This search looks for a crystal with a longitudinal speed of sound of 4.343 km/s, within 0.200 km/s, among 11 crystals of four elements. Each candidate is calculated separately with PET-MAD-S 1.6 as implemented in UPET. Known values of the mean atomic mass are available for all candidates and are given in the following table.

| candidate | mean atomic mass (u) |
|---|---|
| NaTlGeF6 (F-43m) | 46.0 |
| GaBAsP (Pmm2) | 46.6 |
| Sc3AlInN5 (R3m) | 34.7 |
| CdHg2SnTe4 (Pmmm) | 142.8 |
| CsReN2F2 (C2/c) | 64.2 |
| Hg4TeSe2S (P3m1) | 140.0 |
| InCuSeS (Pm) | 72.3 |
| Na2LiBi3S6 (P2/m) | 72.7 |
| Al5In2As5P2 (R3m) | 57.2 |
| ScInAg2S4 (P222_1) | 63.0 |
| Na2CuSbI6 (P4/m) | 99.3 |

The selection relies on a trend seen in earlier results for crystals of four elements: a higher mean atomic mass mostly accompanies a lower longitudinal speed of sound.

For the first candidate, Al5In2As5P2, the longitudinal speed of sound comes out as 5.369 km/s. With the value too high, the next choice is Na2LiBi3S6, whose mean atomic mass of 72.7 u is higher. The calculation gives 4.461 km/s. This lies within the tolerance, which identifies this crystal as the one sought.